### The minimum direct gap of crystals that contain molybdenum and a search for a target value

The question is which of 13 crystals that contain molybdenum has a minimum direct gap of 1.22 eV, within 0.02 eV. The minimum direct gap is calculated for one candidate at a time, with PBE+D3(BJ) in VASP 6.6.1. Earlier calculations give the mean nearest-neighbour distance of each candidate. The table lists them.

```
candidate          mean nearest-neighbour distance (Å)
Mo2Se3S (C2/m)                                  2.4634
MoO3 (Ama2)                                     1.7541
WMo3S8 (Imm2)                                   2.4001
Mo4Se5S3 (Pm)                                   2.4519
WMoTeSe3 (Pmn2_1)                               2.5628
WMoS4 (C2/m)                                    2.4015
W3MoSe3S5 (Pm)                                  2.4364
Mo2Se3S (P2/m)                                  2.4621
Mo2SeS3 (Pmc2_1)                                2.4184
MoSeS (Imm2)                                    2.4389
W3MoSe2S6 (P3m1)                                2.4280
MoTeSe (C2/m)                                   2.5895
WMo3Se8 (Pmm2)                                  2.5294
```

Within crystals that contain molybdenum, crystals with a larger mean nearest-neighbour distance mostly show a smaller minimum direct gap. This comes from earlier results. It guides which candidate we try.

1. The first candidate is MoTeSe. Its minimum direct gap comes out at 0.94 eV.
2. The value lies below the target. So the next candidate should have a smaller mean nearest-neighbour distance. We take Mo2Se3S (C2/m), whose mean nearest-neighbour distance is 2.4634 Å. The result is 1.23 eV.

This is within the tolerance of the target. This crystal is the one we were looking for.